## Crystals of space group R3c that contain oxygen with a given volume per atom

Which of 12 crystals of space group R3c that contain oxygen has a volume per atom of 12.64 Å³, within 0.10 Å³? The volume per atom is calculated for one candidate at a time with PBEsol in GPAW 26.7.0.

The mean atomic mass of each candidate is already known:

```
candidate,mean atomic mass (u)
ZnSiO3,28.3
HfZnO3,58.4
Ag3PO3,57.5
ZnSnO3,46.4
ScGaO3,32.5
ZnGeO3,37.2
TiMnO3,30.2
CdSnO3,55.8
Ag3BiO3,82.9
TiRuO3,39.4
MnSnO3,44.3
NiBiO3,63.1
```

The choice is guided by earlier results for crystals of space group R3c that contain oxygen, in which the volume per atom is mostly larger where the mean atomic mass is higher.

The first candidate, Ag3BiO3, gives a volume per atom of 16.29 Å³. To lower the result, CdSnO3, with a lower mean atomic mass of 55.8 u, is calculated next: 12.36 Å³. The last two results, joined by a straight line, point to a mean atomic mass near 57.7 u. Among those left, Ag3PO3 at 57.5 u is closest, and it gives 13.27 Å³. The results so far and the search rule place the sought crystal at a mean atomic mass between 55.8 u and 57.5 u, but none of the remaining candidates falls in this range. The closest result, 12.36 Å³, was obtained for CdSnO3.